Finding a crystal with a chosen band gap among crystals that contain aluminium

There are 11 crystals that contain aluminium to choose from. We look for one with a band gap of 2.85 eV, within 0.20 eV. The band gap is calculated with G0W0@PBE in ABINIT, one candidate at a time. Structure relaxation was done separately, with PBEsol.

Each candidate comes with a known mean atomic mass. Here are the values.

| candidate | mean atomic mass (u) |
|---|---|
| GaAlAs2 (P3m1) | 62 |
| GaAlN2 (P-4m2) | 31 |
| Al2O3 (R-3c) | 20 |
| Al2O3 (I4/mmm) | 20 |
| BaAlGeH (P3m1) | 59 |
| GaAlP2 (P3m1) | 40 |
| GaAlSb2 (P3m1) | 85 |
| ScAlGaN3 (P3m1) | 31 |
| ScAlInN3 (P3m1) | 38 |
| AlGa2AsP2 (P3m1) | 51 |
| GaAlN2 (P3m1) | 31 |

Earlier data on crystals that contain aluminium help here. In these, the band gap is mostly smaller where the mean atomic mass is higher. This tells us which candidate to try.

We start with GaAlN2 (P-4m2). The result is 4.05 eV. The result is above the target. The next candidate should have a higher mean atomic mass. We take GaAlP2, whose mean atomic mass is 40 u. It gives 2.23 eV. A linear estimate from the last two results points to a mean atomic mass near 37 u. The closest remaining candidate is ScAlInN3 (38 u). The result is 2.79 eV. This is the crystal we were looking for. The search stops here.